Finding a crystal with a given Young's modulus among crystals that contain antimony

This section searches 13 crystals that contain antimony for one with a Young's modulus of 84.0 GPa, to within 2.0 GPa. Candidates are calculated one at a time with r2SCAN in VASP 6.6.1. The following table collects the mean nearest-neighbour distance of every candidate, taken from earlier calculations.

| candidate | mean nearest-neighbour distance (Å) |
|---|---|
| Ba2Ag2BiSb (P-6m2) | 3.12 |
| GaInSb2 (P3m1) | 2.71 |
| In4SbP2N (Pmm2) | 2.41 |
| AlGaIn2Sb4 (P-4m2) | 2.72 |
| Al3GaSb4 (Pm) | 2.67 |
| Al3GaSbAs3 (Pm) | 2.48 |
| LaPtSb (half-Heusler) | 2.96 |
| AlSb (zinc blende) | 2.68 |
| Al2InSb3 (Imm2) | 2.70 |
| Al2Ga2SbAs3 (Cmm2) | 2.49 |
| InBSbP (R3m) | 2.20 |
| BeSnSb2 (I-42d) | 2.56 |
| Al4SbAs2P (P3m1) | 2.46 |

Earlier results for crystals that contain antimony indicate that a larger mean nearest-neighbour distance mostly goes together with a lower Young's modulus. The choice of candidates was based on this. As a starting point, Al2InSb3 is calculated, giving a Young's modulus of 73.0 GPa. The value falls short of the target, and the search therefore moves to a smaller mean nearest-neighbour distance. For BeSnSb2, with a mean nearest-neighbour distance of 2.56 Å, the result is 84.6 GPa. With this result the search is complete: this crystal is the one that was looked for, and it took two runs to find it.